Screening crystals of three elements for a target density

Using PET-MAD-S 1.6 in UPET 0.3.1, we calculate the density of one candidate after another from 10 crystals of three elements until one comes within 0.300 g/cm³ of 4.074 g/cm³.

The candidates, with their known mean atomic mass, are listed in the following table.

```
candidate  structure  mean atomic mass (u)
Ta2VC3          C2/c                 74.81
TaCo2Ir       P4/mmm                122.76
Zr3Si3N8        Imm2                 33.57
Li6TeO6          R-3                 20.40
CaPbTe2       P4/mmm                125.62
MoSiGe          I4mm                 65.55
NaMgBi        P4/nmm                 85.42
Sc8TeSe7        C2/m                 65.00
TaAl2W          P3m1                104.69
TiTaSi2           Pm                 71.25
```

Within crystals of three elements, earlier calculations suggest that a higher mean atomic mass usually comes with a higher density. That tendency guides which candidate is tried next. We start with TaCo2Ir. Its density is 15.823 g/cm³. Since the value exceeds the target, the next candidate should have a lower mean atomic mass. This is Li6TeO6, at 20.40 u, which yields 3.446 g/cm³. Assuming a straight line through the last two results gives an estimated mean atomic mass of 25.59 u. Of the candidates still open, Zr3Si3N8, with 33.57 u, is closest. It gives 4.749 g/cm³. At this point the search stops. To fit, a crystal would need a mean atomic mass somewhere between 20.40 u and 33.57 u, as the rule behind the search and the values obtained so far suggest. None of the untried candidates has a mean atomic mass in that interval. The nearest value was 3.446 g/cm³, for Li6TeO6.